# SrTiO3 (cubic perovskite): adjusting the pressure to match a given lattice parameter a

In this exercise we ask at which pressure the lattice parameter a of SrTiO3 (cubic perovskite) reaches 3.841 Å, within 0.005 Å. We answer it with PBE calculations in VASP. Only the settings 0, 4, 8, 12 and 16 GPa are open to us, so we work with these.

The first run, at 0 GPa, gives 3.941 Å.

The value so far is too high. Since pressure usually shortens the lattice parameters, the next setting should be 8 GPa. It gives 3.885 Å.

Using a linear estimate through the last two points gives about 14.3 GPa. The nearest setting is 16 GPa, and there the value is 3.838 Å.

This meets the target of 3.841 Å within the tolerance, which took three runs in all.